This page records a search for the strain along [100] under uniaxial stress at which the mean nearest-neighbour distance of Ni2SiGe (P2_1/m) comes to 2.329 Å, with a tolerance of 0.001 Å. All runs use CHGNet 0.3.0 in the chgnet package. Only the settings -2.4, -1.2, 0, +1.2 and +2.4 % are available for runs.

Starting at 0 %, the result is 2.325 Å.

So far the result is too low, and we know that stretching a crystal usually moves its atoms apart. That points to +2.4 % as the next setting. It gives 2.334 Å.

A straight line through the last two runs reaches the target at about +1.1 %. The nearest available setting is +1.2 %, which gives 2.330 Å.

This meets the target of 2.329 Å within the tolerance, so no further runs are needed.